Which of 11 crystals of space group P-43m has an elastic constant C11 of 55.3 GPa, within 2.0 GPa? Candidates are run in turn with PBEsol in SIESTA. The candidates and their formation energies, as obtained in earlier calculations, are listed here.

| candidate | formation energy (eV/atom) |
|---|---|
| In4SbAs3 | −0.155 |
| Cu3PSe4 | 0.012 |
| Cu3AsSe4 | −0.002 |
| NaAg3I4 | −0.620 |
| In4Sb3P | −0.082 |
| Mg4TeSe3 | −1.115 |
| Ge7C | 0.312 |
| Cs4SnS4 | −1.163 |
| Zn4TeSe3 | −0.493 |
| NbAu3Se4 | −0.175 |
| NaLi4Ag3S4 | −0.870 |

The choice of candidates follows a trend seen earlier for crystals of space group P-43m. Where the formation energy is higher, the elastic constant C11 is mostly higher as well.

First candidate: Ge7C. Calculated elastic constant C11: 122.1 GPa. The value exceeds the target. Next is NaLi4Ag3S4, which has a lower formation energy (−0.870 eV/atom). Result: 81.7 GPa. The result is too high. Cs4SnS4, with a lower formation energy (−1.163 eV/atom), follows and gives 27.7 GPa. A straight line through the last two results puts the target at a formation energy of about −1.013 eV/atom. Of the remaining candidates, Mg4TeSe3 (−1.115 eV/atom) is nearest. It gives 54.9 GPa. The value agrees with 55.3 GPa within tolerance, which identifies this crystal as the one being searched for.